### Tuning the lattice parameter c of AlInAs2 (P-4m2) by pressure

The question addressed is which pressure gives AlInAs2 (P-4m2) a lattice parameter c of 5.813 Å to within 0.010 Å. The answer comes from a series of PBEsol calculations in Quantum ESPRESSO 7.5. Runs are possible only at the following settings: 0, 2, 4, 6 and 8 GPa.

At 6 GPa, the starting point, the result is 5.709 Å.

The latest result is too low. The next setting is taken from the side indicated by the fact that pressure usually shortens the lattice parameters, so the search proceeds to 2 GPa, where the value is 5.813 Å. With this, the target of 5.813 Å is met within the tolerance, and no further runs are needed.